## Screening films that contain oxygen by electron affinity

The search asks which of 13 films that contain oxygen has an electron affinity of 2.40 eV, within 0.20 eV. The electron affinity is calculated with r2SCAN in the unnamed plane-wave code, one candidate at a time. Earlier calculations give the band gap of each candidate, and these values are listed in the following table.

| candidate | crystal structure | film | band gap (eV) |
|---|---|---|---|
| CdSn2O3(100) | C2/m | 13.7 Å | 1.4 |
| SnPb3O6(11-20) | R-3 | 11.9 Å | 1.2 |
| MgTiO3(0001) | R-3 | 13.9 Å | 4.0 |
| CdSnO3(11-20) | R-3 | 11.0 Å | 1.6 |
| Sr2ScBiO6(11-20) | R-3 | 11.6 Å | 1.6 |
| ThSiO4(110) | I4_1/amd | 7.6 Å | 4.6 |
| Lu2Si3N4O3(100) | P-42_1m | 3.8 Å | 3.0 |
| MgZn3O4(11-20) | R3m | 8.1 Å | 2.0 |
| MgCdO2(10-10) | R-3m | 3.6 Å | 0.8 |
| PbO2(100) | Pbcn | 10.1 Å | 0.5 |
| KLaTi2O6(100) | I-42m | 10.9 Å | 2.8 |
| SnO2(001) | Pbcn | 10.5 Å | 1.1 |
| MgAlInO4(11-20) | R3m | 8.3 Å | 2.4 |

Earlier results for films that contain oxygen show that those with a larger band gap mostly have a smaller electron affinity, and this guided the choice of candidates.

For Sr2ScBiO6(11-20), the first crystal tried, the result is 4.55 eV. The result is too high. A crystal with a larger band gap is chosen next, namely KLaTi2O6(100), with 2.8 eV, and the calculation gives 3.61 eV. Since the value lies above the target, the search moves to a larger band gap and takes MgTiO3(0001) (4.0 eV), which yields 1.98 eV. The result is too low. A crystal with a smaller band gap is chosen next, namely Lu2Si3N4O3(100), with 3.0 eV, and the calculation gives 2.43 eV. That result matches the target of 2.40 eV, so this crystal is the one that was sought.